The search determines the biaxial strain in the (001) plane at which the mean nearest-neighbour distance of ZrVSe4 (Pc) reaches 2.531 Å to within 0.001 Å, using PBEsol calculations in VASP. Values exist only at -0.8, 0, +0.8 and +1.6 %, with no intermediate settings.

Run one, at 0 %, gives 2.523 Å. It is known that stretching a crystal usually moves its atoms apart. As the value obtained so far is too low, +0.8 % is chosen next and yields 2.531 Å. The target of 2.531 Å is thus met within the tolerance.